Calculations with MACE-MPA-0 in MACE 0.3.16 are used to search 12 films that contain calcium for one with a surface energy of 0.573 J/m², within 0.040 J/m². Only one candidate is calculated at a time.

The following values of the mean nearest-neighbour distance are available from earlier calculations.

| candidate | crystal structure | film | mean nearest-neighbour distance (Å) |
|---|---|---|---|
| CaZn2Sb2(11-20) | P-3m1 | 4.5 Å | 2.77 |
| CaLaAlO4(100) | I4mm | 5.6 Å | 2.01 |
| CaB6(110) | Pm-3m | 8.8 Å | 1.87 |
| Ca3AsN(001) | Pnma | 6.7 Å | 2.43 |
| CaAg(001) | Cmcm | 13.7 Å | 3.03 |
| CaSb2O6(11-20) | P-31m | 8.0 Å | 2.02 |
| SrCaO2(11-20) | P-6m2 | 6.8 Å | 2.30 |
| CaSi2(11-20) | CdI2 type | 7.7 Å | 2.60 |
| CaSi(001) | Cmcm | 11.7 Å | 2.74 |
| SrCaTi2O6(100) | I-42m | 5.5 Å | 1.96 |
| CaBi2(001) | Cmcm | 9.1 Å | 3.18 |
| Ca4Sb2Se(11-20) | P-6m2 | 5.0 Å | 2.91 |

For films that contain calcium, earlier results indicate that the surface energy is mostly lower where the mean nearest-neighbour distance is larger. This trend is used in choosing the next candidate.

The search is begun with CaBi2(001), for which 0.426 J/m² is obtained. The value lies below the target. A candidate with a smaller mean nearest-neighbour distance is therefore needed, and CaAg(001), with 3.03 Å, is calculated, giving 0.589 J/m². This result is within the tolerance of the target, so the search among the crystals is complete.